Using PET-OMat-S+D3(BJ) in UPET, we search for the biaxial strain in the (0001) plane at which In8P3N5 (P3m1) has a volume per atom of 18.31 Å³, to within 0.07 Å³. Calculations are available only at -3, -1.5, 0, +1.5 and +3 %.

We begin at 0 %, which gives 19.03 Å³. It is known that stretching a crystal usually gives it more volume. As the result was too high, the search moved to -1.5 % and obtained 18.69 Å³. The linear estimate from the last two runs places the target near -3.2 %. We run at -3 %, the closest available setting, and obtain 18.35 Å³. This value falls within the tolerance, and no further runs are needed.